Which of the crystals that contain silicon meets the Fermi velocity requirement

Among 8 crystals that contain silicon, the task is to find one with a Fermi velocity of 9.7 ×10⁵ m/s, within 0.2 ×10⁵ m/s. The Fermi velocity is calculated with HSEsol in the unnamed plane-wave code, one candidate at a time.

Each candidate's mean atomic mass is already available and is shown in the table below.

```
candidate,structure,mean atomic mass (u)
PtRhSi,half-Heusler,108.7
NiRuSi2,P4mm,54.0
PtSiGe,half-Heusler,98.6
CoPtSi,half-Heusler,94.0
PdPtSi,half-Heusler,109.9
BaSi2,CdI2 type,64.5
NiIrSi2,Pmm2,76.8
NiPdSi2,Pmm2,55.3
```

Among crystals that contain silicon, a higher mean atomic mass has mostly gone together with a higher Fermi velocity in earlier results, and the search uses this to choose the next candidate. The search begins with NiIrSi2. Its Fermi velocity is 7.1 ×10⁵ m/s. Since the value is too low, the next choice is PtSiGe, with a higher mean atomic mass of 98.6 u. The result is 11.0 ×10⁵ m/s. A straight line through the last two results puts the target at a mean atomic mass of about 91.3 u. Of the candidates left, CoPtSi comes nearest, at 94.0 u, and it gives 9.6 ×10⁵ m/s. This is the crystal the search was looking for.